The target is a surface energy of 0.13 J/m², within 0.02 J/m². The candidates are 15 films that contain potassium. One candidate at a time is calculated with PBE in VASP 6.6.1. Each candidate has a mean nearest-neighbour distance from earlier calculations. These values are collected in the table.

| candidate | crystal structure | film | mean nearest-neighbour distance (Å) |
|---|---|---|---|
| KI(110) | CsCl type | 12.3 Å | 3.70 |
| KLaPdO3(100) | C2/m | 6.5 Å | 2.27 |
| KFeSe2(001) | C2/c | 10.4 Å | 2.55 |
| KCaCO3F(11-20) | P-6m2 | 5.2 Å | 1.80 |
| KTlI2(110) | P4/mmm | 12.2 Å | 3.58 |
| KSb(010) | P2_1/c | 7.1 Å | 3.15 |
| KCO2(010) | Pbam | 11.1 Å | 1.65 |
| KHg2(110) | Imma | 4.5 Å | 3.33 |
| KLuS2(11-20) | R-3m | 4.0 Å | 2.72 |
| Cs2KScCl6(110) | Fm-3m | 7.8 Å | 2.76 |
| K2TaAgS4(010) | Fddd | 13.5 Å | 2.56 |
| KInS2(11-20) | R-3m | 5.9 Å | 2.68 |
| KMgAs(100) | P4/nmm | 4.6 Å | 2.81 |
| KNiS2(001) | C2/c | 5.1 Å | 2.36 |
| KMgSb(100) | P4/nmm | 14.5 Å | 3.11 |

Earlier results for films that contain potassium show a trend. Those with a larger mean nearest-neighbour distance mostly have a lower surface energy. This guides the choice of candidate.

The calculation for KInS2(11-20) comes first. Its surface energy is 0.33 J/m².

The target is lower. Hence KMgSb(100) is tried, whose mean nearest-neighbour distance is larger at 3.11 Å. Its value is 0.41 J/m².

The result for KMgSb(100) moved away from the target. This runs against the rule of thumb. So the mean nearest-neighbour distance is not all that counts. The search goes on. Since the last value is too high, the next candidate is KI(110), with a larger mean nearest-neighbour distance of 3.70 Å. We obtain 0.12 J/m².

This crystal meets the target of 0.13 J/m². The search ends here.